### Volume per atom of B6PN5 (P-6m2) as a function of pressure

This experiment determines, with r2SCAN+D3(BJ) in GPAW, the pressure at which B6PN5 (P-6m2) has a volume per atom within 0.060 Å³ of 9.655 Å³. No setting other than 0, 2, 4 and 8 GPa can be used in the runs.

Run 1, at 0 GPa, gives 10.167 Å³.

The current result is too high. It is known that pressure lowers the volume per atom, so the search moves to 2 GPa, where the value is 9.682 Å³. With this result inside the tolerance, the search is concluded.